## A search over biaxial strain in the (0001) plane for a chosen strain normal to the plane of GeSn (P3m1)

Calculations with GFN1-xTB in tblite were used to determine at which biaxial strain in the (0001) plane the strain normal to the plane of GeSn (P3m1) came to -1.84 %, within 0.20 %. Only the settings -2.4, -1.2, +1.2 and +2.4 % were available for the runs.

The first value obtained, at -1.2 %, was 1.01 %. The value so far was too high. Since a crystal that is stretched in a plane usually gets thinner across it, the next run used +1.2 %, which gave -1.01 %. A straight line through the last two runs reached the target at about +2.2 %. The nearest available setting was +2.4 %, which gave -1.92 %. Since this fell within the tolerance, the search stopped after three runs.

The runs were recorded as follows, listed in the order of execution.

```
strain (%)  normal strain (%)
-1.2                     1.01
1.2                     -1.01
2.4                     -1.92
```